## GeS (R3m): determination of the biaxial strain in the (0001) plane that yields a target minimum optical phonon frequency

It is to be determined at which biaxial strain in the (0001) plane the minimum optical phonon frequency of GeS (R3m) reaches 156 cm⁻¹, within 4 cm⁻¹. This is answered by calculations with PBEsol in GPAW 26.7.0. Calculations can be performed only at -4.5, -3, -1.5 and 0 %.

The initial setting is -1.5 %, for which the calculation gives 114 cm⁻¹. As the value falls short of the target and the direction of change is not yet known, a further run at 0 % is carried out. It yields 79 cm⁻¹. The last two runs are joined by a straight line, which meets the target at roughly -3.3 %. A run at -3 %, the nearest available setting, yields 136 cm⁻¹. A linear estimate places the target at about -4.1 %. Since -4.5 % is the nearest setting available, the next run is made there, with a result of 154 cm⁻¹. This is within the tolerance around the target of 156 cm⁻¹, and the search is ended after four runs.